The goal is a defect formation energy of 3.32 eV, within 0.20 eV. The candidates are 13 bismuth vacancies. We compute them one by one using PBEsol in the unnamed plane-wave code.

First, the known values. Earlier calculations give each candidate's outward shift of the neighbours, as listed here.

| candidate | crystal structure | defect | mean outward shift of neighbours (Å) |
|---|---|---|---|
| TiNiBi2Se6 | R3 | Bi vacancy (site 2 of 2), cell of 29 atoms | −0.086 |
| Mg2BiO4 | spinel | Bi vacancy, cell of 27 atoms | 0.263 |
| GeBi2O5 | Cmc2_1 | Bi vacancy, cell of 31 atoms | 0.375 |
| PtBi2 | Pa-3 | Bi vacancy, cell of 23 atoms | −0.067 |
| LiBiO3 | R-3 | Bi vacancy, cell of 39 atoms | 0.315 |
| NaTi2BiO6 | R3 | Bi vacancy, cell of 39 atoms | 0.106 |
| Bi2SO2 | I4/mmm | Bi vacancy, cell of 24 atoms | 0.118 |
| PtBi | NiAs type | Bi vacancy, cell of 47 atoms | 0.030 |
| Ga4CdBi4S | Cm | Bi vacancy (site 3 of 4), cell of 29 atoms | −0.872 |
| Ge2BiSbTe5 | Cm | Bi vacancy, cell of 35 atoms | −0.022 |
| YBi | rock salt | Bi vacancy, cell of 31 atoms | 0.014 |
| InAu3BiSb | P2_1/m | Bi vacancy, cell of 23 atoms | 0.091 |
| Bi2Se | P-3m1 | Bi vacancy (site 2 of 4), cell of 35 atoms | 0.119 |

Here is a rule of thumb for bismuth vacancies. When the outward shift of the neighbours is larger, the defect formation energy is mostly higher, too. Earlier results support this, and we use it to choose.

Take the Bi vacancy in Bi2Se first. It gives 1.44 eV. That is too low. So we want a crystal whose outward shift of the neighbours is larger. We take the Bi vacancy in LiBiO3, with an outward shift of the neighbours of 0.315 Å. It gives 10.13 eV. Above target. We go to the Bi vacancy in Mg2BiO4, with its smaller outward shift of the neighbours of 0.263 Å, and get 7.27 eV. Start with the rule that guided the search. Combined with our results, it says the outward shift of the neighbours should lie between 0.119 Å and 0.263 Å. Then compare that with the candidates still untried. There is no overlap. The nearest we came was 1.44 eV, for the Bi vacancy in Bi2Se. So we stop here without finding the crystal we wanted.